Finding the strain along [001] under uniaxial stress that gives Si2GeO6 (C2) a chosen uniaxial stress

The task is to find the strain along [001] under uniaxial stress at which the uniaxial stress of Si2GeO6 (C2) reaches -1.9 GPa, within 0.2 GPa. We answer this with PET-OMAD-S calculations in UPET. In this workflow the setting can take the values -2, -1, +1 and +2 % and nothing in between.

The search begins with a run at +2 %, which gives 1.8 GPa.

The current value is too high. Since more stretching needs more tensile stress, the next setting has to lie on the side that corrects this, which is -1 %. It gives -0.9 GPa.

Fitting a straight line to the last two runs places the target at about -2.1 %. We take -2 %, the nearest available setting, which yields -1.8 GPa.

That is close enough to -1.9 GPa to fall within the tolerance, and the search stops after three runs.